Biaxial strain in the (111) plane needed to reach a target product of resistivity and mean free path in Li (bcc)

The task is to find the biaxial strain in the (111) plane at which Li (bcc) has a product of resistivity and mean free path of 9.55 ×10⁻¹⁶ Ω m², to within 0.02 ×10⁻¹⁶ Ω m². The calculations use r2SCAN in the unnamed code. Calculations are available only at the following settings: -2.25, -1.5, -0.75 and 0 %.

The first run, at 0 %, gives 9.64 ×10⁻¹⁶ Ω m². The search began at one boundary of the settings, where the value proved too high. Moving to the only side left, it tries -0.75 % and finds 9.60 ×10⁻¹⁶ Ω m². A linear estimate from the last two results puts the target near -1.69 %. We run the closest available setting, -1.5 %, and obtain 9.52 ×10⁻¹⁶ Ω m². Here the target falls in a gap. The results for the neighbouring settings -1.5 % and -0.75 % lie on either side of 9.55 ×10⁻¹⁶ Ω m², and neither is within the tolerance. The nearest is -1.5 %, which gives 9.52 ×10⁻¹⁶ Ω m². A linear estimate between the two places the target at roughly -1.22 %.